The question addressed here is what biaxial strain in the (0001) plane gives WMoTe4 (P-6m2) a density of 8.63 g/cm³, to within 0.02 g/cm³. Each step is a calculation with rev-vdW-DF2, carried out in Quantum ESPRESSO. The available settings are limited to -1.6, -0.8, 0, +0.8 and +1.6 %.

Starting at 0 %, the value obtained is 8.53 g/cm³. The current value is too low, and stretching a crystal usually lowers its density. The search therefore continued with −0.8 %, which produced 8.63 g/cm³. The value is accepted, being within the tolerance, and the search ends.